**Biaxial strain in the (0001) plane and the minimum direct gap of Mo2Se3S (P3m1)**

We seek the biaxial strain in the (0001) plane at which Mo2Se3S (P3m1) has a minimum direct gap of 0.93 eV, within 0.01 eV. The answer comes from PBEsol calculations in FLEUR MaX-R8.1. Before these calculations, the structures were relaxed with a different method, r2SCAN+D3(BJ). We can compute results at -1, 0, +1 and +2 %, and at no other setting.

At 0 %, the first run yields 1.12 eV.

This is too high. One run does not show which way to go. So a second run is made at +2 %. It gives 0.93 eV. This matches the target within the tolerance, so the search ends after two runs.